We calculate the density of states near the Fermi level of 11 crystals that contain tantalum one by one with PW91 in GPAW until one reaches 0.90 states/eV per atom within 0.03 states/eV per atom. The crystal structures come from an earlier relaxation with PBEsol. For all candidates, the mean atomic mass is known in advance, as the following table shows.

| candidate | structure | mean atomic mass (u) |
|---|---|---|
| TaVC2 | P4/mmm | 64.0 |
| TaNbAl6 | C2/m | 54.5 |
| Zr2HfTaSi4 | Pmm2 | 81.8 |
| TaWMo2N4 | P3m1 | 76.6 |
| Ta3NiC4 | Immm | 81.2 |
| TaCo3 | Cu3Au type | 89.4 |
| TiTaFe2 | Heusler | 85.1 |
| TaCoNiSi2 | I-4m2 | 70.9 |
| BaSrTa2O6 | Fm-3m | 68.3 |
| TaRu2W | Pmmm | 141.7 |
| Li2TaNbS6 | R-3 | 48.0 |

Among crystals that contain tantalum, a higher mean atomic mass mostly goes with a higher density of states near the Fermi level, according to earlier results. The search uses this to pick the next candidate.

The search starts at TaWMo2N4, whose density of states near the Fermi level is 0.71 states/eV per atom. The value falls short of the target, so we move to TaCo3, whose mean atomic mass of 89.4 u is higher. It gives 0.90 states/eV per atom. This crystal is the one the search looks for, so it ends here.